**The mean nearest-neighbour distance of AgPtPb (Imma) as a function of shear strain between [010] and [100]**

The search concerns AgPtPb (Imma) and asks which shear strain between [010] and [100] brings its mean nearest-neighbour distance to 2.794 Å, within 0.001 Å. The answer is obtained from LDA calculations in VASP 6.6.1. Calculations are available only at 0, +0.75, +1.5 and +2.25 %.

Starting at 0 %, the calculation gives 2.804 Å. A value that is too high at the very edge of the range leaves only one direction open. Accordingly, +1.5 % is tried next, with a result of 2.797 Å. A linear estimate from the last two runs places the target at about +2.14 %. The run is made at +2.25 %, the nearest available setting, and gives 2.794 Å. This is within the tolerance of the target, and the search ends here.